Longitudinal speed of sound of crystals of the Cu3Au type that contain platinum: search for a target value

Which of 10 crystals of the Cu3Au type that contain platinum has a longitudinal speed of sound of 4.237 km/s, within 0.090 km/s? The longitudinal speed of sound is calculated with PBE in VASP 6.6.1, one candidate at a time.

Earlier calculations provide the volume per atom of all candidates. They are listed here.

| candidate | volume per atom (Å³) |
|---|---|
| CdPt3 | 16.50 |
| InPt3 | 16.59 |
| Pd3Pt | 15.33 |
| Ag3Pt | 17.07 |
| Mn3Pt | 12.08 |
| AgPt3 | 15.95 |
| PtRu3 | 14.19 |
| GaPt3 | 15.31 |
| Pt3Sn | 16.73 |
| PtW3 | 15.87 |

Among crystals of the Cu3Au type that contain platinum, a larger volume per atom has mostly gone with a lower longitudinal speed of sound in earlier results. The search uses this to pick the next candidate.

A first calculation for Ag3Pt yields 3.654 km/s. Since the value is below the target, AgPt3 is chosen for its smaller volume per atom of 15.95 Å³. Its result is 3.988 km/s. A linear estimate from the last two results gives a volume per atom of about 15.12 Å³. Of the remaining candidates, GaPt3 (15.31 Å³) is closest. It yields 4.260 km/s. After three runs, GaPt3 gives 4.260 km/s, which meets the target of 4.237 km/s.